At which pressure does the basal-plane product of resistivity and mean free path of TiAl (P4/mmm) come to 7.49 ×10⁻¹⁶ Ω m², within 0.05 ×10⁻¹⁶ Ω m²? To answer this, r2SCAN calculations are run in the unnamed plane-wave code at several settings. Runs are available only at the following settings: 0, 5, 10, 15 and 20 GPa.

At 0 GPa, the first calculation gives 8.54 ×10⁻¹⁶ Ω m². With the first run at the edge of the available settings already too high, the search can only continue in one direction. It proceeds to 5 GPa, where the result is 8.21 ×10⁻¹⁶ Ω m². From the last two runs, a linear estimate puts the target at about 15.9 GPa. The run is made at 15 GPa, the nearest available setting, and gives 7.72 ×10⁻¹⁶ Ω m². A linear estimate from the last two results places the target near 19.7 GPa. The next run is therefore at 20 GPa, the closest setting available, and it gives 7.46 ×10⁻¹⁶ Ω m². The search is complete after four runs, because this value is within the tolerance.